For TlBiS2 (R-3m), the aim is a shortest interatomic distance of 2.835 Å, within 0.001 Å, and the biaxial strain in the plane normal to [001] needed for it is sought through calculations with PBEsol in the unnamed code. Runs could be performed at 0, +0.6, +1.2, +1.8, +2.4 and +3 % and at no other settings.

To begin with, a run at 0 % gives 2.830 Å. The value so far was too low. Since stretching a crystal usually moves its atoms apart, the next run moved to +0.6 %, which gave 2.835 Å. That result is within the tolerance, and no further runs were needed.